Question: which of 8 crystals of three elements has a mean nearest-neighbour distance of 2.503 Å, within 0.030 Å? We calculate the mean nearest-neighbour distance with PBEsol in Quantum ESPRESSO, one candidate at a time. The table lists the known mean atomic mass of each candidate.

| candidate | structure | mean atomic mass (u) |
|---|---|---|
| Al2SbP3 | P3m1 | 44.8 |
| TiCrN2 | R-3m | 32.0 |
| SiCN2 | Pmn2_1 | 17.0 |
| Zn2TeSe | Pmn2_1 | 84.3 |
| Si5PbN8 | I-4 | 32.8 |
| Al2GaN3 | Immm | 27.6 |
| ZnHg2Te3 | I-4m2 | 141.6 |
| Al2NiRh | Heusler | 53.9 |

Earlier results on crystals of three elements link the two properties. Where the mean atomic mass is higher, the mean nearest-neighbour distance is mostly larger as well, and this guides which candidate to try.

The first run, for ZnHg2Te3, gives 2.735 Å. Above target. Next is Zn2TeSe, with a lower mean atomic mass of 84.3 u. Result: 2.484 Å. That fits, so the search stops with this crystal after two runs.